**Matching a prescribed elastic constant C11 within a set of crystals that contain oxygen**

The aim is an elastic constant C11 of 153.6 GPa (within 10.0 GPa) among 11 crystals that contain oxygen. PBEsol calculations in the unnamed plane-wave code treat one candidate at a time. As a starting point, the table below gives the formation energy of each candidate from earlier calculations.

| candidate | formation energy (eV/atom) |
|---|---|
| TaAlO4 (I4_1/amd) | −2.8975 |
| LiWO3 (R-3c) | −2.1812 |
| HfGeO4 (I4_1/amd) | −2.6375 |
| ZrHfCO (P3m1) | −1.8072 |
| Sc3InO (Pm-3m) | −1.5865 |
| MgZn4O5 (R3m) | −1.6964 |
| MgZnSi2O6 (R3) | −2.5424 |
| WO3 (P6/mmm) | −2.1779 |
| Li2WGeO6 (P4/m) | −1.9760 |
| Zn2CdO3 (P6_3mc) | −1.2777 |
| CaGeO3 (cubic perovskite) | −2.2918 |

The choice of candidates relies on a trend from earlier results for crystals that contain oxygen: a higher formation energy mostly goes with a lower elastic constant C11.

Starting with HfGeO4 yields 374.6 GPa.

Since the value is too high, MgZn4O5 is tried next, having a higher formation energy of −1.6964 eV/atom. It yields 214.7 GPa.

From a straight line through the two latest points, the target lies near a formation energy of −1.3368 eV/atom. We calculate Zn2CdO3, at −1.2777 eV/atom, and obtain 160.5 GPa.

Since this agrees with the target of 153.6 GPa, the search ends with this crystal.